I searched for the share of Au replaced by Pt at which the distance to the site's neighbours of GaAu (Pnma) is 2.8750 Å, give or take 0.0030 Å, using PBE in GPAW 26.7.0. The setup allows runs at 0, 6.25, 12.5 and 25 %, but not at any other setting.

The run at 6.25 % came first, with 2.8306 Å. The value was below the target, so I added a run at 12.5 % to see the direction. That gave 2.8252 Å. The step moved away from the target, so the next run was at 0 %, on the other side, giving 2.8760 Å. That was close enough, so the search ended after three runs.